### Finding the pressure that gives Ge2Sn4Te3Se3 (P2/m) a chosen density

We vary the pressure for Ge2Sn4Te3Se3 (P2/m). The goal is a density of 5.76 g/cm³, within 0.04 g/cm³. The calculations use rVV10 in VASP 6.6.1. Only a fixed set of settings is available. These are 0, 2, 4 and 8 GPa.

A first run at 2 GPa gives 6.02 g/cm³.

So far the result is too high. Since pressure raises the density, we move to 0 GPa. The result is 5.78 g/cm³. The run at 0 GPa gives 5.78 g/cm³. That is close enough to 5.76 g/cm³. We needed two runs in total.